Using VASP 6.6.1 with r2SCAN, I looked for the pressure at which the density of Zn2CdHg3O6 (P3m1) came to 9.25 g/cm³, allowing a deviation of 0.05 g/cm³. The set of settings open to calculation was 0, 3, 6, 9 and 12 GPa, and nothing else.

Starting at 0 GPa, I got 8.52 g/cm³. With the result too low, I used the fact that pressure raises the density to pick the side of the next step. 3 GPa gave 8.78 g/cm³.

Drawing a straight line through the last two results put the target at roughly 8.4 GPa, so I ran the closest available setting, 9 GPa. It gave 9.25 g/cm³. That was within the tolerance of the target, so the search stopped there.

Here are all the runs described above, in the order I ran them:

```
pressure (GPa)  density (g/cm³)
0                          8.52
3                          8.78
9                          9.25
```